The question was which of 8 crystals that contain titanium came to a degree of spin polarisation near the Fermi level of 30.0 %, within 3.0 %. Candidates were calculated one after the other with WC in SIESTA. Geometry: relaxed with PBE prior to the calculations recorded here.

Known beforehand, the mean atomic mass of each candidate is listed below.

| candidate | structure | mean atomic mass (u) |
|---|---|---|
| TiCrO4 | Cmmm | 27.31 |
| ZrTiNbO6 | P3m1 | 36.44 |
| TiFeSb4 | I422 | 98.46 |
| YTiAl2O6 | P-3m1 | 28.67 |
| LuScTi2O6 | P-3m1 | 41.17 |
| TiVO4 | Imm2 | 27.13 |
| TiRuO4 | Cmmm | 35.49 |
| TiTaO4 | Cmmm | 48.80 |

Earlier results for crystals that contain titanium showed that those with a higher mean atomic mass mostly had a lower degree of spin polarisation near the Fermi level. This guided the choice of candidates.

First candidate: TiTaO4. Its degree of spin polarisation near the Fermi level came out as 50.5 %.

Since the value was too high, the next candidate needed a higher mean atomic mass. TiFeSb4, at 98.46 u, was run and gave 28.5 %.

Its result lay within the tolerance, so this was the crystal looked for. The search ended after two runs.